**Tuning the lattice parameter c of LiNiSO (R3m) by pressure**

Target: a lattice parameter c of 16.320 Å ± 0.080 Å for LiNiSO (R3m). Parameter varied: pressure. Method: PBEsol, Quantum ESPRESSO. The protocol allows calculations at 0, 4, 8 and 16 GPa and at no intermediate or further settings.

Starting at 0 GPa, the calculation yields 16.482 Å. The current result is too high. It is known that pressure usually shortens the lattice parameters, so the search moves to 8 GPa, where the value is 15.785 Å.

With the target lying between the results at 0 GPa and 8 GPa, a run at 4 GPa follows, returning 16.077 Å. The target of 16.320 Å falls between the results for 0 GPa and 4 GPa, which are neighbouring settings, and no available setting lies between them. Both results miss the tolerance. The better of the two is 0 GPa, with 16.482 Å, and a straight-line estimate puts the target at about 1.6 GPa.